### Finding the strain along [0001] under uniaxial stress that gives Mg4MnO5 (R-3m) a chosen volume per atom

What strain along [0001] under uniaxial stress gives Mg4MnO5 (R-3m) a volume per atom of 9.76 Å³, within 0.01 Å³? Rigid-ion Morse calculations in LAMMPS 22 Jul 2025 provide the answer. The choice is limited to -1.6, -0.8, 0, +0.8 and +1.6 %, since runs are possible only there.

A first run at 0 % yields 9.80 Å³.

So far the result is too high, and stretching a crystal usually gives it more volume. The search therefore continues with -0.8 %, giving 9.76 Å³. This meets the target of 9.76 Å³ within the tolerance after two runs.